I looked for the strain along [0001] under uniaxial stress at which ZnHgTeSe (R3m) has a volume per atom of 29.22 Å³, allowing 0.02 Å³ either way, and used PW91 in SIESTA for every run. The settings are limited to -3, -2, -1 and 0 %, so any run has to use one of them.

I began with a run at 0 % and got 29.36 Å³.
At this point the result was too high. It is known that stretching a crystal usually gives it more volume, and that told me which side to search on. The next setting was −1 %, with a result of 29.23 Å³.
Since this lies within the tolerance, no further runs were needed. The search took two runs in total.